## Search among crystals of space group R-3m for a given mean nearest-neighbour distance

Which of the 13 crystals of space group R-3m reaches a mean nearest-neighbour distance of 3.13 Å, within 0.05 Å? To answer this, PET-OMat-S calculations in UPET are run for one candidate at a time. The following table gives the mean atomic mass of each candidate, which is already known.

| candidate | mean atomic mass (u) |
|---|---|
| La2Zn17 | 73.12 |
| Mn3Fe4 | 55.46 |
| Bi2TeSe | 156.13 |
| Zr2W3N5 | 80.40 |
| Nb2Cr3Mo | 72.96 |
| TaVB2 | 63.38 |
| Li2VCo3O8 | 26.40 |
| GaFe6Si | 54.11 |
| B6O | 11.55 |
| Hf2PN | 100.49 |
| Ti4MoN5 | 35.75 |
| Lu2BiSb | 170.17 |
| Li2Cr3TeO8 | 30.39 |

The choice draws on earlier results for crystals of space group R-3m: those with a higher mean atomic mass mostly show a larger mean nearest-neighbour distance.

A first calculation, for TaVB2, yields a mean nearest-neighbour distance of 2.20 Å.

Since the result is below the target, the next candidate has a higher mean atomic mass. The choice is Bi2TeSe (156.13 u), which gives 3.11 Å.

Thus the crystal being looked for is found after two runs.